Films that contain tin with a prescribed electron affinity

Problem: which of 11 films that contain tin has an electron affinity of 3.54 eV, within 0.10 eV? The electron affinity is calculated with PBEsol in CP2K, one candidate at a time. The crystal structures had been relaxed with r2SCAN beforehand. From earlier calculations, the band gap of every candidate is known. The values are:

```
candidate         crystal structure              film  band gap (eV)
Ba2SnPbO6(100)                 I4/m             8.9 Å           0.32
SnPbTeSe(11-20)                 R3m             6.6 Å           0.48
TiSnS4(110)                    Imma            10.0 Å           0.84
SnPb2Se3(11-20)               P-3m1             4.3 Å           1.23
Si5Sn(11-20)                   P3m1   8.0 Å, H-capped           1.16
Si3Sn(11-20)                   P3m1   4.0 Å, H-capped           2.77
Mg3SnPb2Se6(010)               C2/m            12.4 Å           0.74
SiSn(0001)                    P-6m2  20.9 Å, H-capped           0.21
GeSnO4(100)                   I-4m2             3.9 Å           2.23
Si2GeSnC2(100)                I-4m2             3.5 Å           0.43
ZnSi2SnO6(001)                 C2/c             5.1 Å           3.99
```

Within films that contain tin, earlier results show that candidates with a larger band gap mostly have a smaller electron affinity. The next candidate is chosen accordingly. For Si3Sn(11-20), the first candidate, the calculated electron affinity is 2.73 eV. Too low, so a smaller band gap is chosen: SnPb2Se3(11-20), at 1.23 eV. Result: 3.43 eV. A line through the last two points meets the target at a band gap of about 0.99 eV. TiSnS4(110), with 0.84 eV, lies closest and yields 5.53 eV. A straight line through the last two results puts the target at a band gap of about 1.21 eV. Of the remaining candidates, Si5Sn(11-20) comes nearest (1.16 eV). It gives 3.49 eV. The result is within the tolerance, so this is the crystal that was looked for.